# The pressure at which RuSe2 (Pa-3) reaches a target volume per atom

We look for the pressure at which the volume per atom of RuSe2 (Pa-3) reaches 16.666 Å³ within 0.030 Å³, and answer this with PBEsol calculations in Quantum ESPRESSO 7.5. Calculations are possible at 0, 1.5, 3, 4.5 and 6 GPa and at no intermediate or further settings.

A first calculation at 0 GPa gives 17.239 Å³. So far the result is too high, and pressure lowers the volume per atom. The search therefore continues with 1.5 GPa and obtains 17.082 Å³. Drawing a straight line through the last two results, we expect the target at about 5.5 GPa. The nearest setting, 6 GPa, yields 16.659 Å³. This lies within the tolerance of the target, so the search ends.

The following table gathers all runs from this section in the order of their execution.

| pressure (GPa) | volume per atom (Å³) |
|---|---|
| 0 | 17.239 |
| 1.5 | 17.082 |
| 6 | 16.659 |